**Finding the biaxial strain in the (0001) plane that gives GaAlN2 (P3m1) a chosen in-plane stress**

The aim is to find the biaxial strain in the (0001) plane for which GaAlN2 (P3m1) has an in-plane stress of 2.349 GPa, with a tolerance of 0.400 GPa. Each run is a calculation with PBEsol in VASP 6.6.1. Calculations are available only at the following settings: -1, -0.5, +0.5 and +1 %.

We start at +1 %, which gives 4.395 GPa. Given that the value is too high and that more stretching needs more tensile stress, the appropriate next setting is -0.5 %. It yields -2.160 GPa. A straight line through the two latest points meets the target at roughly +0.53 %, so the next run is at the nearest available setting, +0.5 %. It yields 2.294 GPa. That is close enough to the target of 2.349 GPa, and the search ends after three runs.

The runs described so far are summarised below, in the order in which they were made.

```
strain (%)  in-plane stress (GPa)
1                           4.395
-0.5                       -2.160
0.5                         2.294
```